Screening crystals of space group R-3m for a target maximum zone-centre phonon frequency without LO shift

Among 13 crystals of space group R-3m, which reaches a maximum zone-centre phonon frequency without LO shift of 504 cm⁻¹ to within 20 cm⁻¹? SevenNet calculations with SevenNet-0, one candidate at a time, will tell. The candidates and their volumes per atom, as obtained in earlier calculations:

| candidate | volume per atom (Å³) |
|---|---|
| HfNbC2 | 11.9 |
| Ca2AuBrO2 | 20.7 |
| CaLi4CdGe2 | 17.9 |
| Sc3Zn2AlO8 | 11.6 |
| ScAuTe2 | 33.3 |
| TlAgO2 | 17.1 |
| Al4CoNiRu2 | 12.7 |
| Ti3Pb2S2 | 20.5 |
| MgHgS2 | 24.8 |
| TiNb2C | 15.1 |
| LaAgTe2 | 31.5 |
| Al4Ni2IrRu | 12.9 |
| CuAsTe2 | 23.4 |

The volume per atom serves as a guide here, since earlier results for crystals of space group R-3m show that a larger volume per atom mostly comes with a lower maximum zone-centre phonon frequency without LO shift. First run: CaLi4CdGe2, giving 358 cm⁻¹. The value falls short of the target, so the next candidate has a smaller volume per atom. HfNbC2, at 11.9 Å³, gives 640 cm⁻¹. A straight line through the last two results puts the target at a volume per atom of about 14.8 Å³. Nearest among the rest is TiNb2C (15.1 Å³), which gives 599 cm⁻¹. Too high, so next comes a crystal with a larger volume per atom: TlAgO2, at 17.1 Å³. It gives 506 cm⁻¹. This is the crystal that was looked for. Total: four runs.